# How the biaxial strain in the (001) plane can bring WO3 (ReO3 type) to a wanted strain normal to the plane

At which biaxial strain in the (001) plane does the strain normal to the plane of WO3 (ReO3 type) come to 0.15 %, within 0.03 %? This question is answered here with PET-OMAD-S calculations in UPET 0.3.1. Only the settings -2, -1, +1 and +2 % were available for the runs.

I started with a run at +1 %, which gives -0.14 %. It is known that a crystal that is stretched in a plane usually gets thinner across it. As the current value was too low, this pointed towards -2 %, and that run returned 0.31 %. The last two runs give a straight line that meets the target at roughly -0.9 %, and the run at the closest available setting, -1 %, gives 0.15 %. This meets the target of 0.15 % within the tolerance, which brought the search to an end.